The question is which share of P replaced by As brings the lattice parameter c of VP (NiAs type) to 6.4844 Å, within 0.0100 Å. Runs with PBEsol in GPAW are used to find it. Each calculation must use one of the settings 0, 33.3, 50, 83.3 and 100 %. Settings outside this list are not available.

Starting at 50 %, the calculation returns 6.3733 Å. The value falls short of the target. A second setting, 0 %, is tried to see how the result responds. It gives 6.2661 Å. The result moved away from the target. The search therefore turns to 83.3 %, on the opposite side, which gives 6.4776 Å. The result meets the target of 6.4844 Å within the tolerance. No further run is needed, and the search ends after three runs.